## Screening crystals of four elements by elastic constant C12

Which of 12 crystals of four elements has an elastic constant C12 of 36 GPa, within 5 GPa? The elastic constant C12 is calculated with PET-OMat-S in UPET, one candidate at a time.

Before the search, the volume per atom of each candidate is known from previous calculations, as listed below.

```
candidate,structure,volume per atom (Å³)
Hf2TaWN2,P4mm,14.205
Ni3Pd3Si2Ge,P-6,13.063
Al4CoNiRu2,R-3m,12.685
Ti2Fe8WMo,P3m1,12.300
Zn2CdTeS2,P3m1,25.063
CoNiCuMo,I-4m2,12.031
TaWMoP3,R3,15.011
HgSnTeS,P4/mmm,27.679
Al6CoCuMo,I4mm,16.604
LaCoAgGe2,I-4m2,19.439
MgSc4CdSe8,F-43m,25.770
GaCo2NiN,P4/mmm,10.597
```

The choice of candidate rests on a trend from earlier results for crystals of four elements. Those with a larger volume per atom mostly show a lower elastic constant C12.

Starting with Al4CoNiRu2, the elastic constant C12 comes out as 114 GPa. This is too high, so the next candidate has a larger volume per atom: LaCoAgGe2, at 19.439 Å³. It gives 56 GPa. Above the target: the next choice is Zn2CdTeS2, with a larger volume per atom of 25.063 Å³, giving 35 GPa. This crystal is the one sought, and the search ends.